Calculations with LDA (GPAW) were used to establish which biaxial strain in the (001) plane brings the maximum atomic spin moment of AlFe2Mo (I4/mmm) to 0.790 μB, with a tolerance of 0.009 μB. The geometries used here come from an earlier relaxation with PBEsol. At 0, +0.75, +1.5 and +2.25 %, and at no other setting, runs could be performed.

The first run, at 0 %, gives 0.725 μB. The first run was made at one end of the available range, and its result was too low. Only settings on one side of it therefore remain, and the next run uses +1.5 %, which gives 0.844 μB. Next, +0.75 % is chosen as the available setting nearest to +0.82 %, where a straight line through the last two results meets the target. It gives 0.786 μB. This lies within the tolerance, so the search ends here.

Listed in the following table, in the order in which they were carried out, are all runs described above.

```
strain (%)  max. spin moment of an atom (μB)
0                                      0.725
1.5                                    0.844
0.75                                   0.786
```